To find the pressure at which the minimum direct gap of FePdAs2Se2 (P2_1) comes to 2.037 eV (within 0.004 eV), I ran PBE0 calculations in VASP 6.6.1. For the structures themselves, a prior relaxation with PBEsol was used. Runs were only possible at 0, 2.5, 5, 7.5 and 10 GPa, so the answer is limited to those points.

A first run at 0 GPa yields 1.994 eV.

With the first run at the end of the range already too low, the search could only move one way. Running 5 GPa gave 2.035 eV. Close enough: the result is within tolerance, and two runs were needed in total.